The aim was to identify, among 16 crystals that contain arsenic, a crystal whose mean nearest-neighbour distance equals 2.34 Å to within 0.02 Å. Calculations at the PET-OMat-S level were run with UPET for one candidate at a time. The following table lists the candidates together with their known mean atomic mass.

| candidate | structure | mean atomic mass (u) |
|---|---|---|
| Al2BAs2P | P3m1 | 41 |
| BaCoNiAs2 | I-4m2 | 81 |
| KMnAs | P4/nmm | 56 |
| Al3GaSb2As2 | P-4m2 | 68 |
| Co2SbAs | Cm | 79 |
| Al3GaB2As6 | P31m | 52 |
| GaIn3Sb2As2 | Cm | 101 |
| Al2GaInAsP3 | Pmm2 | 51 |
| Al3Ga2As4N | I-4m2 | 53 |
| Ga6As4PN | Pmm2 | 64 |
| ZnAsS | Pnma | 57 |
| Zn2SnAsP | P4mm | 71 |
| AlIn5As3N3 | P3m1 | 72 |
| AlIn5As3P3 | P3m1 | 77 |
| In2CdSnAsP3 | Cm | 79 |
| Al2Ga2SbAs3 | Fmm2 | 67 |

For crystals that contain arsenic, it was found earlier that the mean nearest-neighbour distance is mostly larger where the mean atomic mass is higher. This trend is used in selecting candidates. A first calculation for BaCoNiAs2 gave 2.57 Å. Since the last result was too high, a candidate with a lower mean atomic mass was taken. For ZnAsS (57 u), 2.38 Å was obtained. Drawing a straight line through the previous two results pointed to a mean atomic mass of about 52 u. Among those left, Al3GaB2As6 (52 u) was closest. Its result was 2.26 Å. A linear estimate from the last two results indicated a mean atomic mass of about 55 u. The nearest remaining candidate, KMnAs (56 u), yielded 2.77 Å. A linear estimate from the last two results placed the target at a mean atomic mass of about 53 u. The nearest candidate left was Al3Ga2As4N (53 u), which gave 2.33 Å. This crystal meets the tolerance and is recorded as the result of the search, which required five runs.